# Finding the biaxial strain in the (10-10) plane that gives GaBSbP (P3m1) a chosen strain normal to the plane

Using PET-MAD-S 1.6 in UPET 0.3.1, we search for the biaxial strain in the (10-10) plane at which the strain normal to the plane of GaBSbP (P3m1) comes to 0.561 %, allowing a deviation of 0.080 %. Our calculations admit no settings other than -1.6, -0.8, +0.8 and +1.6 %.

The search opens with a run at +0.8 %. It yields -0.296 %. So far the value is too low. Given that a crystal that is stretched in a plane usually gets thinner across it, the search turns to -1.6 %, where the calculation yields 0.769 %. A linear estimate from the last two runs places the target near -1.13 %. We run at -0.8 %, the closest available setting, and obtain 0.392 %. The target 0.561 % falls between the results for -1.6 % and -0.8 %, which neighbour each other among the settings. Since neither result lies within the tolerance, the search ends with -0.8 % as the closest setting, at 0.392 %. A straight line between the two results reaches the target near -1.16 %.